Searching among films that contain thallium for a prescribed minimum direct gap

We search 9 films that contain thallium for one with a minimum direct gap of 2.927 eV to within 0.100 eV, computing each candidate in turn with PBE in GPAW 26.7.0.

The table lists the mean nearest-neighbour distance for every candidate, taken from previous calculations.

| candidate | crystal structure | film | mean nearest-neighbour distance (Å) |
|---|---|---|---|
| InTlI2(010) | – | 12 Å, Tl at the surface | 3.37 |
| TlBiSeS(100) | C2/m | 15.1 Å | 2.91 |
| Cs2RbTlI4(11-20) | – | 11 Å, Tl at the surface | 3.57 |
| Tl3ICl2(11-20) | P-6m2 | 4.6 Å | 3.04 |
| TlI(001) | – | 8 Å, Tl at the surface | 3.22 |
| CsTlI2(110) | – | 11 Å, Tl at the surface | 3.56 |
| TlMo3Te3(0001) | P6_3/m | 9.2 Å | 2.79 |
| TlAs(110) | zinc blende | 6.7 Å | 2.73 |
| CsTlBrCl(110) | P4mm | 10.3 Å | 3.16 |

Earlier results for films that contain thallium show that a larger mean nearest-neighbour distance mostly goes with a larger minimum direct gap, which guides the choice of candidates.

1. First, CsTlBrCl(110) is calculated, yielding 3.146 eV.
2. Too high: the next candidate needs a smaller mean nearest-neighbour distance. Tl3ICl2(11-20), at 3.04 Å, yields 2.966 eV.

The search concludes with this crystal, which matches the target.